### Tuning the density of La2LuYO6 (Pm) by biaxial strain in the (100) plane

Calculations with PET-OMat-S in UPET 0.3.1 were used to locate the biaxial strain in the (100) plane at which the density of La2LuYO6 (Pm) came to 7.225 g/cm³, within 0.010 g/cm³. Only the settings -1.6, -0.8, 0, +0.8 and +1.6 % were available for the calculations.

At +1.6 %, the initial run resulted in 7.016 g/cm³.

Because stretching a crystal usually lowers its density and the last result was too low, the search proceeded to 0 %. This run gave 7.117 g/cm³.

A linear estimate from the last two runs placed the target near -1.71 %. The run at -1.6 %, the closest available setting, yielded 7.219 g/cm³.

The result was accordingly accepted as matching the target of 7.225 g/cm³, and the search was stopped.